# Ga2In2Se3S (P3m1): biaxial strain in the (0001) plane required for a given band gap

At which biaxial strain in the (0001) plane does the band gap of Ga2In2Se3S (P3m1) come to 1.189 eV, within 0.040 eV? This is determined by calculations with r2SCAN+D3(BJ) in GPAW 26.7.0. Only -2, -1, 0, +1 and +2 % are available as settings for the runs.

At 0 %, the first calculation yields 1.077 eV. The result lies below the target. A second run at −1 % is made to find the direction and yields 1.264 eV. Outcome: no setting found. The results for the neighbouring settings −1 % and 0 % enclose the target, 1.189 eV, but each lies outside the tolerance. Of the two, −1 % comes closest with 1.264 eV, and interpolating linearly gives the target at roughly −0.6 %.